At which pressure does the lattice parameter a of SrSc2NbO6 (R32) reach 5.6288 Å, within 0.0030 Å? This section answers the question with PBE calculations in CP2K. The runs can only be made at the following settings: 0, 1.5, 3, 4.5 and 6 GPa.

At 0 GPa, the first run gives a value of 5.6959 Å. At this point the value is too high. It is known that pressure usually shortens the lattice parameters, so the search moves to 1.5 GPa. The result there is 5.6774 Å. A straight line through the last two runs reaches the target at about 5.4 GPa. The nearest available setting is 6 GPa, which gives 5.6299 Å. With this result close enough to 5.6288 Å, the search ends after three runs.

All runs described so far are summarised below, in the order in which they were performed.

```
pressure (GPa),a (Å)
0,5.6959
1.5,5.6774
6,5.6299
```